We're looking through 12 crystals of space group Cm for a volume per atom of 13.22 Å³, with a tolerance of 0.60 Å³. The volume per atom of each candidate is calculated with SevenNet-0 in SevenNet 0.13.0 as we go.

For every candidate, we already know the mean atomic mass, listed here:

| candidate | mean atomic mass (u) |
|---|---|
| Zn6CdHgSe8 | 83.6 |
| Al2InBN4 | 29.5 |
| MgZn2CdS4 | 49.5 |
| ZrHfTi2Si8 | 49.2 |
| AlGa3Bi2As2 | 100.5 |
| CoNiCuRh | 71.0 |
| AlGa7SbP7 | 53.4 |
| MgMnGe2N4 | 35.1 |
| ScGa3O6 | 35.0 |
| Sc2TiSiO7 | 25.3 |
| SiSn | 73.4 |
| HfCdO3 | 67.8 |

Here is what guides the choice: among crystals of space group Cm, a higher mean atomic mass mostly goes with a larger volume per atom, going by earlier results.

1. The search opens with Zn6CdHgSe8, with a volume per atom of 25.25 Å³.
2. The value is too high. A crystal with a lower mean atomic mass is taken next, ScGa3O6 (35.0 u), and gives 11.01 Å³.
3. If the change between the last two results were linear, the target would sit at a mean atomic mass of about 42.5 u. Among those left, ZrHfTi2Si8 is closest at 49.2 u. It gives 15.63 Å³.
4. Taking a straight line through the last two results, the target lands at a mean atomic mass near 41.8 u, so we try MgMnGe2N4, at 35.1 u, and get 13.53 Å³.

This is the crystal that meets 13.22 Å³, and we stop.